Among 12 crystals that contain tin, we look for one whose bulk modulus comes to 223 GPa, with a tolerance of 7 GPa. We compute the bulk modulus candidate by candidate, using MACE-MPA-0+D3(BJ) in MACE. From earlier calculations, I already know the formation energy of every candidate:

| candidate | formation energy (eV/atom) |
|---|---|
| Ba4HfSnPb2O12 (I4/mmm) | -2.48 |
| Ge2SnS2O4 (P1) | -1.26 |
| Si2SnCO8 (C2) | -2.08 |
| Sn3Se4S2 (Cm) | -0.45 |
| BaCaSn2O6 (P4/mmm) | -2.41 |
| Li4Sn2S5O (Cm) | -1.13 |
| MgZnSnO4 (Pmc2_1) | -2.08 |
| Li2SnS2O (P1) | -1.30 |
| BeSnS2 (Cm) | -0.61 |
| Si2GeSnO8 (Cmm2) | -2.33 |
| TiSnS4 (P3m1) | -0.93 |
| SnSiO4 (I4_1md) | -2.29 |

Earlier results show a trend for crystals that contain tin. When their formation energy is higher, their bulk modulus is mostly lower, so I let this guide the choice.

The search opens with Sn3Se4S2, which gives 30 GPa. Since the last value is too low, the next candidate is Si2GeSnO8, with a lower formation energy of -2.33 eV/atom. We obtain 244 GPa. This is above the target, so we pick a crystal with a higher formation energy next: Si2SnCO8, with a formation energy of -2.08 eV/atom. It gives 47 GPa. A linear estimate from the last two results points to a formation energy of about -2.30 eV/atom. SnSiO4 comes closest among those left, with -2.29 eV/atom, and gives 219 GPa. That is close enough to 223 GPa, and the search ends with this crystal.